Target: a band gap of 2.648 eV ± 0.001 eV for MoSO (half-Heusler). Setting varied: shear strain between [001] and [110]. Method: PBE0@PBE, run in GPAW 26.7.0. The crystal structures were relaxed beforehand with PBE. The accessible settings are limited to 0, +1.8, +3.6 and +5.4 %.

The first run, at 0 %, gives 2.668 eV. The value from the first run, taken at an end of the range, is too high. This leaves the settings on one side only, and +1.8 % comes next, giving 2.647 eV. The target 2.648 eV is met within the tolerance, and the search ends.